The question is which of 9 crystals of space group I4/mmm reaches a minimum direct gap of 3.777 eV, to within 0.200 eV. Each candidate is calculated separately with HSE06, using VASP.

The following table gives the volume per atom of the candidates, taken from earlier calculations.

```
candidate	volume per atom (Å³)
ZrPb2O4	15.7
Rb2K2Br2O	34.0
BaO2	16.5
Ca2SiO4	10.6
Sr2SnO4	14.8
MgGe2SeS2	19.9
Ba2ZrO4	16.8
HfPb2Se4	28.7
Sr2TiO4	13.6
```

For crystals of space group I4/mmm, earlier results give a useful rule: when the volume per atom is larger, the minimum direct gap is mostly smaller. The choice below follows this rule. The first calculation is for Ca2SiO4 and gives 6.960 eV. This is too high, so the next candidate should have a larger volume per atom. We take MgGe2SeS2, whose volume per atom is 19.9 Å³. It gives 0.879 eV. Linear estimate from the last two results: volume per atom about 15.5 Å³. The nearest remaining candidate, ZrPb2O4 at 15.7 Å³, gives 2.842 eV. Linear estimate: a volume per atom of about 13.7 Å³. Nearest candidate left: Sr2TiO4, with 13.6 Å³. Result: 3.744 eV. The result for Sr2TiO4, 3.744 eV, meets the target. In total, four runs were made.